To find, among 10 crystals with the antifluorite structure, the one with a maximum zone-centre phonon frequency without LO shift of 452.0 cm⁻¹, within 10.0 cm⁻¹, I calculated the candidates one by one using HSE06 in the unnamed plane-wave code. The following table gives the volume per atom of all the candidates, as found in earlier calculations.

| candidate | volume per atom (Å³) |
|---|---|
| In2Rh | 21.0 |
| Be2Si | 12.2 |
| In2Au | 23.8 |
| Mg2Si | 21.2 |
| Zn2Sn | 22.0 |
| Cd2Si | 22.3 |
| Zn2Ge | 18.2 |
| In2Pd | 21.9 |
| Cd2Pt | 21.9 |
| Li2O | 7.9 |

In earlier results for crystals with the antifluorite structure, the ones with a larger volume per atom mostly have a lower maximum zone-centre phonon frequency without LO shift, so I picked candidates with that in mind.

The first candidate was Li2O, with a maximum zone-centre phonon frequency without LO shift of 541.6 cm⁻¹. Since the result was above the target, I moved to Be2Si, with a larger volume per atom of 12.2 Å³, and got 450.6 cm⁻¹. That makes this crystal the one being looked for, and the search stops here.